Adjustment of pressure to reach the required density of CdRh2Sn (Heusler)

Objective: find the pressure at which the density of CdRh2Sn (Heusler) reaches 11.387 g/cm³, within 0.030 g/cm³. Method: PET-MAD-S 1.6 calculations in UPET. Runs are available only at the following settings: 0, 2.5, 5 and 7.5 GPa.

The search starts at 0 GPa, which gives 11.019 g/cm³. The current value is too low. Since pressure raises the density, the next run uses 5 GPa. It gives 11.381 g/cm³. The target of 11.387 g/cm³ is met within tolerance, and the search stops here.